The task is to find the pressure at which TiAl3 (I4/mmm) has a Fermi velocity of 4.73 ×10⁵ m/s, allowing a deviation of 0.01 ×10⁵ m/s. To do so, we perform calculations with LDA in GPAW. In the present case, a calculation can be run at 0, 1.5, 3, 4.5 and 6 GPa only.

The first run, at 1.5 GPa, gives 4.67 ×10⁵ m/s. Because the value is too low and one run gives no sense of direction, we make a second run, at 3 GPa. This gives 4.69 ×10⁵ m/s. Assuming a straight line through the two most recent points, we expect the target at about 6.0 GPa. The run at 6 GPa, the nearest available setting, gives 4.73 ×10⁵ m/s. This lies within the tolerance, and we stop the search at this point.